The aim is to identify, among 12 crystals of space group Pm-3m, one whose effective electron mass equals 0.552 mₑ within 0.010 mₑ. Each candidate is calculated separately in VASP using PBEsol.

The following table lists the band gap of the candidates, taken from previous calculations.

```json
[
  {"candidate": "K3LiBr4", "band gap (eV)": 4.0},
  {"candidate": "CaZn3O4", "band gap (eV)": 0.7},
  {"candidate": "Sr3PbO4", "band gap (eV)": 1.5},
  {"candidate": "Na4BrCl3", "band gap (eV)": 4.7},
  {"candidate": "Ba3MgS4", "band gap (eV)": 0.8},
  {"candidate": "Ca3BiN", "band gap (eV)": 0.3},
  {"candidate": "CsNa3I4", "band gap (eV)": 2.9},
  {"candidate": "Sr3PbS4", "band gap (eV)": 1.4},
  {"candidate": "K4H3Br", "band gap (eV)": 3.1},
  {"candidate": "Sr3CdF8", "band gap (eV)": 4.8},
  {"candidate": "K3AgBr4", "band gap (eV)": 1.3},
  {"candidate": "Na3AgBr4", "band gap (eV)": 1.1}
]
```

Among crystals of space group Pm-3m, earlier results indicate that a larger band gap mostly goes with a larger effective electron mass. The choice of candidates follows this trend.

The search begins with K4H3Br, for which the calculated effective electron mass is 0.532 mₑ.

Too low. The search turns to Na4BrCl3, whose band gap of 4.7 eV is larger, and finds 0.366 mₑ.

The calculation for Na4BrCl3 does not follow the rule of thumb, as the result moves away from the target. Other factors besides the band gap therefore play a part, and further candidates are examined. With the value too low, Sr3CdF8 is chosen next for its larger band gap of 4.8 eV. The calculation returns 0.551 mₑ.

This is close enough to the target of 0.552 mₑ, and the search concludes with this crystal after three runs.